Which of these 15 crystals that contain rubidium reaches a band gap of 1.827 eV, to within 0.300 eV? Candidates were calculated one by one, revTPSS in VASP. The structures had been relaxed with r2SCAN beforehand.

The mean atomic mass of each candidate is already known:

| candidate | mean atomic mass (u) |
|---|---|
| Rb3Bi (P6_3/mmc) | 116.35 |
| RbAuCl3 (C2/m) | 77.76 |
| RbCaF3 (cubic perovskite) | 36.51 |
| Rb6Br4O (R-3c) | 77.13 |
| RbHgF3 (cubic perovskite) | 68.61 |
| RbCdF3 (cubic perovskite) | 50.97 |
| Rb3NbO8 (I-42m) | 39.78 |
| Rb4ZnAsP (R3m) | 73.31 |
| RbAuI3 (C2/m) | 132.63 |
| RbCr5S8 (C2/m) | 42.99 |
| RbCa4AsO3 (P-6m2) | 40.97 |
| RbMgF3 (cubic perovskite) | 33.35 |
| CsRbAg2F6 (I422) | 54.81 |
| Rb2Au2I3Cl3 (P1) | 105.19 |
| CsRbAg2F6 (P4/mmm) | 54.81 |

The choice is guided by earlier results for crystals that contain rubidium, where a higher mean atomic mass mostly came with a smaller band gap.

1. Starting with Rb3NbO8, the band gap comes out as 2.983 eV.
2. Since the value is too high, a higher mean atomic mass is needed. CsRbAg2F6 (I422), with 54.81 u, gives 0.000 eV.
3. Linear estimate from the last two points: mean atomic mass about 45.60 u. Nearest candidate left: RbCr5S8 at 42.99 u. Result: 0.562 eV.
4. That is below target. Next is RbCa4AsO3, with a lower mean atomic mass of 40.97 u. Result: 1.527 eV.

That is close enough to 1.827 eV to be within the tolerance, so this crystal is the one sought.